**Search over biaxial strain in the (001) plane for a prescribed mean nearest-neighbour distance of AlIn3Sb3N (Pmm2)**

The question is at which biaxial strain in the (001) plane the mean nearest-neighbour distance of AlIn3Sb3N (Pmm2) equals 2.5534 Å, to within 0.0009 Å. It is answered by PBE+D3(BJ) calculations carried out in CP2K. Runs are available only at the following settings: -1, -0.5, 0, +0.5 and +1 %.

First run: setting 0 %, result 2.5615 Å.

Because stretching a crystal usually moves its atoms apart, and the value obtained so far is too high, the search moves to -1 %. This run gives 2.5532 Å.

The search is terminated: the tolerance is satisfied after two runs.